**Screening crystals that contain antimony by density**

There are 15 candidates, all crystals that contain antimony. The goal is a density of 6.61 g/cm³, with a tolerance of 0.20 g/cm³. Calculations use PET-OMAD-S in UPET 0.3.1, one crystal at a time.

Each candidate's mean atomic mass is listed below. No calculation is needed for it.

| candidate | structure | mean atomic mass (u) |
|---|---|---|
| Al2InSbAs2 | P3m1 | 73.4 |
| MgReBiSb | I4/mmm | 135.3 |
| AlGa3SbP3 | R3m | 56.4 |
| AlSbPN | R3m | 48.4 |
| Sb4Te5Se | C2/m | 120.4 |
| SnSb | CsCl type | 120.2 |
| In2SbAs | Pmn2_1 | 106.6 |
| WSb2O6 | Aea2 | 58.2 |
| GaIn2SbN2 | P3m1 | 74.9 |
| Ga2In2SbAs3 | Amm2 | 89.5 |
| ScSnSbS4 | I-4m2 | 59.1 |
| Ag3Sb | P-6m2 | 111.3 |
| In3Sb2As | P3m1 | 110.5 |
| Ge2BiSb3Te4Se4 | Cm | 110.4 |
| AlIn3Sb4 | P-43m | 107.3 |

Earlier results cover crystals that contain antimony. In these, the density is mostly higher where the mean atomic mass is higher. The search uses this as a guide.

1. The first candidate is MgReBiSb. Its density comes out at 10.25 g/cm³.
2. The result exceeds the target. So the search moves to a lower mean atomic mass, picking GaIn2SbN2 (74.9 u). The result is 6.69 g/cm³.

This is the crystal sought. The search ends.